# Selecting from crystals that contain zinc by shear modulus

We seek, among 13 crystals that contain zinc, one with a shear modulus of 14.20 GPa (tolerance 1.00 GPa). Candidates are calculated one by one with MACE-MPA-0 in MACE 0.3.16.

Earlier calculations give the volume per atom of each candidate, listed below.

\begin{tabular}{lrr}
\hline
candidate & structure & volume per atom (Å³) \\
\hline
Mg4ZnSe5 & C2/m & 20.536 \\
ZnBe3Cd2Te3Se3 & P31m & 25.222 \\
CaLiZn2 & F-43m & 18.897 \\
Ti2ZnAg & P4/mmm & 16.492 \\
MgZnSi2O6 & C2/c & 11.458 \\
Mg2ZnCd5O8 & Cm & 15.063 \\
YNbZn2O6 & Cc & 13.534 \\
BaSrZnTeO6 & F-43m & 13.716 \\
Li6ZnCl8 & Fm-3m & 18.510 \\
Mn2ZnCdS4 & Pm & 22.622 \\
Mg6ZnS7 & I-4m2 & 22.771 \\
MgZn2Cd2Te5 & R3m & 33.526 \\
ZnBeCdSe3 & P3m1 & 23.538 \\
\hline
\end{tabular}

For crystals that contain zinc, earlier results show the shear modulus is mostly lower where the volume per atom is larger. That points the way.

First, Mg4ZnSe5: 39.50 GPa. Too high, so MgZn2Cd2Te5 is tried next, with its larger volume per atom of 33.526 Å³. Result: 14.37 GPa. Result: MgZn2Cd2Te5 gives 14.37 GPa, which meets the target. Two runs were needed in all.